Finding the pressure at which In4Ni7Au (P-6m2) reaches a target volume per atom

We look for the pressure that brings the volume per atom of In4Ni7Au (P-6m2) to 13.571 Å³ (tolerance 0.060 Å³), using PBEsol in Quantum ESPRESSO. Runs are possible only at 0, 4, 8, 12 and 16 GPa.

Starting at 0 GPa, the calculation returns 14.204 Å³.

The current result is too high. It is known that pressure lowers the volume per atom. This points to 4 GPa, which gives 13.862 Å³.

The linear estimate from the last two runs is about 7.4 GPa. We run at 8 GPa, the closest available setting, and get 13.557 Å³.

This meets the target of 13.571 Å³ within the tolerance, and the search stops.